The question here is at which biaxial strain in the (001) plane the density of Sr2TiO4 (I4/mmm) reaches 5.226 g/cm³, within 0.010 g/cm³, and calculations with PBEsol in Quantum ESPRESSO 7.5 are used to answer it. The calculations, however, can be carried out only at the settings -3, -2, -1 and 0 %, and the answer must therefore be sought among these values.

The search opens with a run at 0 %, which gives 5.087 g/cm³. It is known that stretching a crystal usually lowers its density. With the current value too low, this fixes the side on which the search must continue, and the run with -1 % returned 5.156 g/cm³. Taking the last two results as lying on a straight line gives an estimate of about -2.0 % for the target. The closest setting available is -2 %, where the calculation gives 5.225 g/cm³. That is close enough to 5.226 g/cm³, so no further run is needed.